**Screening crystals that contain lithium for a target elastic constant C12**

Among 8 crystals that contain lithium, the search is for one with an elastic constant C12 of 51.30 GPa within 1.00 GPa, using WC calculations in GPAW, one candidate at a time.

The table below lists the volume per atom for each candidate, taken from earlier calculations.

| candidate | structure | volume per atom (Å³) |
|---|---|---|
| LiPb | CsCl type | 21.87 |
| LiBr | rock salt | 20.04 |
| LiHg | CsCl type | 17.74 |
| LiAu | CsCl type | 14.70 |
| LiI | rock salt | 25.96 |
| LiSc2Co | Heusler | 16.08 |
| LiZn | CsCl type | 14.23 |
| LiMg | CsCl type | 20.17 |

Earlier results for crystals that contain lithium show that those with a larger volume per atom mostly have a lower elastic constant C12, and this guides the choice.

First in line is LiPb, whose elastic constant C12 is 28.92 GPa. Since the result is below the target, the next candidate has a smaller volume per atom. The choice is LiHg (17.74 Å³), which gives 32.46 GPa. This is too low, so a crystal with a smaller volume per atom is next: LiAu, with 14.70 Å³. It gives 69.52 GPa. Drawing a straight line through the two latest results gives a volume per atom of about 16.19 Å³. Among the remaining crystals, LiSc2Co (16.08 Å³) is nearest, with a result of 50.77 GPa. This crystal is the one the search was looking for, found after four runs.